Selection among crystals that contain ruthenium by density

Candidates are calculated one after another until one has a density of 12.5 g/cm³, within 0.1 g/cm³. The pool holds 14 crystals that contain ruthenium. The method is PET-OMat-S in UPET.

The following table lists each candidate with its mean atomic mass.

| candidate | mean atomic mass (u) |
|---|---|
| MnCo2RuSn2 (P-3m1) | 85.2 |
| Al3CuRu2 (Cmmm) | 57.8 |
| HfVRuN3 (I4mm) | 62.1 |
| AlRuBi2O6 (Pmm2) | 64.2 |
| Al3CoPtRu (P4mm) | 72.7 |
| NiCu2Ru (P4/mmm) | 71.7 |
| PdRu3Ge4 (Pm) | 87.5 |
| Fe2Co3Ru (P4/mmm) | 64.9 |
| Ni3IrRu4 (Fmm2) | 96.6 |
| TiCoRuSi6 (I4mm) | 41.8 |
| Ni5Ru3Si2Ge2 (P3m1) | 66.5 |
| Al6NiPt3Ru2 (Cm) | 84.0 |
| Ru2O3 (R-3c) | 50.0 |
| Fe3Ru (Cu3Au type) | 67.2 |

For crystals that contain ruthenium, the mean atomic mass and the density tend to rise together. A higher mean atomic mass usually means a higher density. The search uses this pattern.

For Al3CoPtRu, the first candidate, the density is 9.1 g/cm³. The value is too low. The search moves to a higher mean atomic mass. For Ni3IrRu4, with 96.6 u, the result is 12.4 g/cm³. The crystal matches the target within the tolerance. No further candidates are needed.